The task is to find the pressure at which ScGaN2 (P4/mmm) has a volume per atom of 10.41 Å³, to within 0.03 Å³, using calculations with r2SCAN in GPAW 26.7.0. Only 0, 3, 6 and 12 GPa are available as settings for the runs, and any answer must be chosen from among them.

At 0 GPa, where we start, the calculation gives 10.54 Å³. Since the value is too high and pressure lowers the volume per atom, there is no need to test settings on the other side. The next run, at 6 GPa, produces 10.27 Å³. A linear estimate from the last two runs puts the target at roughly 2.9 GPa. The nearest setting available is 3 GPa, which gives 10.40 Å³. This meets the target of 10.41 Å³ within the tolerance, and the search is complete.